Among 13 point defects in crystals that contain tantalum, the one with a defect formation energy of 3.123 eV, within 0.500 eV, is sought. The defect formation energy is calculated with PBEsol in VASP for one candidate at a time.

Values of maximum shift of a host atom from earlier calculations are given for each candidate in the following table.

<table>
<tr><th>candidate</th><th>crystal structure</th><th>defect</th><th>max. shift of a host atom (Å)</th></tr>
<tr><td>Ti3TaSi4</td><td>Pmmm</td><td>Ti-on-Si antisite (site 1 of 2), cell of 32 atoms</td><td>0.130</td></tr>
<tr><td>TaMoCN</td><td>P3m1</td><td>C-on-N antisite (next to 6 Ta), cell of 32 atoms</td><td>0.014</td></tr>
<tr><td>HfTa2Si6</td><td>C222</td><td>Ta-on-Hf antisite, cell of 36 atoms</td><td>0.024</td></tr>
<tr><td>LuTaO4</td><td>P2/c</td><td>Lu vacancy, cell of 23 atoms</td><td>0.802</td></tr>
<tr><td>Ta2CoNiSi2</td><td>R3m</td><td>Co-on-Ni antisite, cell of 24 atoms</td><td>0.023</td></tr>
<tr><td>TiTaAlC</td><td>P-3m1</td><td>Al-on-C antisite (next to 6 Ti), cell of 32 atoms</td><td>0.250</td></tr>
<tr><td>TaNbC2</td><td>R-3m</td><td>C vacancy, cell of 27 atoms</td><td>0.104</td></tr>
<tr><td>K3TaNb2O9</td><td>Amm2</td><td>O vacancy (site 4 of 5), cell of 29 atoms</td><td>0.251</td></tr>
<tr><td>Ta2VC3</td><td>P-3m1</td><td>Ta vacancy, cell of 23 atoms</td><td>0.125</td></tr>
<tr><td>TaAgO3</td><td>R-3c</td><td>Ta vacancy, cell of 39 atoms</td><td>0.995</td></tr>
<tr><td>TaC</td><td>NiAs type</td><td>O interstitial, cell of 37 atoms</td><td>0.383</td></tr>
<tr><td>TiTa2NbC4</td><td>R3m</td><td>Ti-on-Ta antisite (site 2 of 2), cell of 32 atoms</td><td>0.018</td></tr>
<tr><td>Ta4GaSe8</td><td>F-43m</td><td>Se vacancy (4-fold site), cell of 25 atoms</td><td>0.701</td></tr>
</table>

In earlier results for point defects in crystals that contain tantalum, the defect formation energy is mostly higher when the maximum shift of a host atom is larger. The selection of candidates is based on this.

1. A first calculation is made for the O interstitial in TaC, yielding -0.151 eV.
2. This result is below the target, so a crystal with a larger maximum shift of a host atom is taken next: the Se vacancy in Ta4GaSe8, whose maximum shift of a host atom is 0.701 Å. It gives 2.904 eV.

This crystal is therefore accepted as the one looked for, and the search is concluded.